In this exercise, the biaxial strain in the (001) plane is varied until the volume per atom of PbSe (rock salt) lies within 0.090 Å³ of 29.633 Å³. The volume per atom is calculated with PBE in VASP 6.6.1. You may choose from -1.6, -0.8, 0, +0.8 and +1.6 %, and no other settings are possible.

Starting at +0.8 %, the result is 30.484 Å³. So far the result is too high, and it is known that stretching a crystal usually gives it more volume. The search therefore continues with -0.8 % and obtains 29.626 Å³.

This result lies within the tolerance, and the search ends here. An interpolated setting for exactly 29.633 Å³ would be about -0.787 %.